### Status of the search among crystals that contain aluminium for a wanted net spin moment per atom

My aim is a crystal among 12 crystals that contain aluminium with a net spin moment per atom of 0.620 μB, give or take 0.100 μB. I run PBE+U calculations in VASP 6.6.1 for one candidate after another. For each candidate, the volume per atom from earlier calculations is listed below.

\begin{tabular}{lrr}
\hline
candidate & structure & volume per atom (Å³) \\
\hline
Eu3AlBi3 & Cmce & 36.06 \\
MnAlFeO4 & Pnma & 11.22 \\
AlNiAgF6 & P321 & 12.54 \\
GdAl3B3 & P6\_3/mmc & 14.99 \\
Gd2Al2Ga8Os3 & P4/mbm & 17.32 \\
EuAl2Ge2O8 & P-3 & 15.14 \\
MnAlW2O8 & Pc & 11.22 \\
GdAl8Cu4 & I4/mmm & 15.48 \\
Li4AlNi3O8 & R-3m & 8.59 \\
EuAl9Pt & P6\_3/mmc & 18.93 \\
Gd2MgAl3 & P6\_3/mmc & 21.96 \\
Al7FeBi4O18 & P2 & 12.59 \\
\hline
\end{tabular}

I used a trend from earlier results for crystals that contain aluminium. Those with a larger volume per atom mostly also have a larger net spin moment per atom.

First I calculated Al7FeBi4O18, and the net spin moment per atom is 0.167 μB. The value is too low. So the next pick is EuAl2Ge2O8, whose volume per atom is larger, at 15.14 Å³. It gives 0.538 μB. This crystal meets the target of 0.620 μB, and I stopped the search here.